Our task is to find the biaxial strain in the (001) plane for which the mean nearest-neighbour distance of Al3Ni5 (Cmmm) comes to 2.367 Å, allowing a deviation of 0.002 Å. The calculations are done with LDA in CP2K. The calculations can only be run at the following settings: -3, -2, -1 and 0 %.

We begin at 0 % and obtain 2.395 Å.

The result so far is too high. Since stretching a crystal usually moves its atoms apart, the next setting should lie on the side that corrects this, so we ran -1 %, which gave 2.381 Å.

Assuming the result changes linearly through the last two runs, the target lies at about -2.0 %. Using the nearest possible setting, -2 %, we obtain 2.367 Å.

The value is within the tolerance, which completes the search after three runs.